## Finding a target volume per atom among crystals that contain magnesium

Among 14 crystals that contain magnesium, we want one whose volume per atom is 27.14 Å³, within 0.80 Å³. The volume per atom is calculated for each candidate in turn, with LDA in SIESTA. Here is the known mean atomic mass for every candidate.

```
candidate             mean atomic mass (u)
MgZnTe2 (P3m1)                          86
MgTiGaIr (F-43m)                        84
Mg2ZnCdO4 (R-3m)                        36
LiMgPtSn (F-43m)                        86
Mg2BiBr (R3m)                           84
MgIn2Se4 (spinel)                       81
Na2MgSe2 (Ibam)                         46
Mg3ZnO4 (Pmmm)                          25
Mg4Te2SeS (P-42m)                       58
Mg4Te2SeS (P3m1)                        58
Mg6TeSe5 (R3)                           56
Mg2Sn (antifluorite)                    56
MgZn2O3 (P3m1)                          34
MgNi2Sn (Heusler)                       65
```

Within crystals that contain magnesium, the volume per atom is mostly larger when the mean atomic mass is higher, based on earlier results. We lean on that here.

First up is Mg4Te2SeS (P-42m), with a volume per atom of 28.10 Å³. Above target, so on to Mg6TeSe5, where the mean atomic mass is lower (56 u). It gives 26.96 Å³. This crystal fits the requirement, which wraps up the search after two runs.